Search over biaxial strain in the (010) plane for a chosen density in TaNb2VO10 (P1)

Runs with PBE in VASP are used to find the biaxial strain in the (010) plane at which TaNb2VO10 (P1) has a density of 5.201 g/cm³, to within 0.010 g/cm³. Calculations are available only at the following settings: -4.5, -3, -1.5 and 0 %.

The first run, at 0 %, gives 4.964 g/cm³. It is known that stretching a crystal usually lowers its density. With the current value too low, the next run therefore uses -1.5 % and returns 5.040 g/cm³. Drawing a straight line through the last two results gives about -4.7 % for the target. The run is made at -4.5 %, the nearest available setting, and yields 5.202 g/cm³. The result agrees with the target of 5.201 g/cm³ within the tolerance, so the search stops here.